The question for this entry: at which biaxial strain in the (11-20) plane does the band gap of Mg3HgSe2S2 (P3m1) reach 1.21 eV, within 0.01 eV? We answer it with LDA calculations in SIESTA 5.4.2. Calculations can be done at -3, -2, -1 and 0 %, and at no other setting.

Our first setting is -2 %. It gives 1.17 eV. Below target. To learn which way the value moves, we run at 0 % as well and obtain 1.23 eV. From the last two runs, a straight line predicts the target at roughly -0.7 %. The nearest setting on offer is -1 %. It yields 1.21 eV. That meets the target of 1.21 eV within the tolerance, so no further runs are needed.